Among 10 crystals that contain strontium, the task is to find a crystal whose effective electron mass is 0.63 mₑ to within 0.06 mₑ. The effective electron mass is calculated with WC, in SIESTA, candidate by candidate. The crystal structures had been relaxed beforehand with r2SCAN. Below is the minimum direct gap of each candidate, taken from earlier calculations.

| candidate | structure | minimum direct gap (eV) |
|---|---|---|
| Sr3As4 | Fdd2 | 0.8 |
| Sr3WO6 | R-3 | 3.2 |
| Sr2Ge | Pnma | 0.4 |
| Sr2Si | Pnma | 0.3 |
| Sr2HfTiO6 | Amm2 | 2.9 |
| BaSrTi2O6 | P4/mmm | 2.0 |
| SrTiAl2O6 | P4/mmm | 0.9 |
| BaSrHf2O6 | Fm-3m | 3.5 |
| SrWO4 | I4_1/a | 4.3 |
| K2SrC2O6 | R-3m | 4.0 |

Earlier results for crystals that contain strontium show that those with a larger minimum direct gap mostly have a larger effective electron mass, which guides the choice.

1. The search starts with Sr2Si, which gives 0.15 mₑ.
2. The result falls short, so a larger minimum direct gap is tried: SrTiAl2O6, at 0.9 eV, gives 0.87 mₑ.
3. A straight line through the last two results puts the target at a minimum direct gap of about 0.7 eV. Of those left, Sr3As4 comes nearest (0.8 eV) and gives 0.33 mₑ.

Search closed without a match. On the results so far and the rule guiding the search, the wanted crystal should have a minimum direct gap between 0.8 eV and 0.9 eV, but none of the untried candidates falls within that range. The nearest result was that of SrTiAl2O6, at 0.87 mₑ.